# Finding the biaxial strain in the (10-10) plane at which La3In (P6_3/mmc) has a desired volume per atom

The aim was to find the biaxial strain in the (10-10) plane at which La3In (P6_3/mmc) attained a volume per atom of 30.4 Å³ within 0.1 Å³. Calculations were performed with PBEsol in VASP 6.6.1. Only the settings -3.6, -2.4, -1.2 and 0 % were available for the calculations.

A first calculation was performed at 0 % and yielded 30.8 Å³. It is known that stretching a crystal usually gives it more volume. As the current value was too high, -1.2 % was tried next and yielded 30.4 Å³. With this value within the tolerance, the search ended.